**The pressure that brings Ta2NbSi6 (C222) to a chosen lattice parameter b**

The goal is to find the pressure at which the lattice parameter b of Ta2NbSi6 (C222) comes to 8.25 Å, give or take 0.01 Å. The tool for this is PBE, run in VASP. Runs were possible at a fixed set of values, namely 0, 2.5, 5 and 7.5 GPa.

We start at 0 GPa. The result is 8.33 Å. A known effect guides the next step: pressure usually shortens the lattice parameters. The value so far is too high. So the search moves to 5 GPa. That run gives 8.25 Å. It lies within the tolerance of the target. No further run is needed.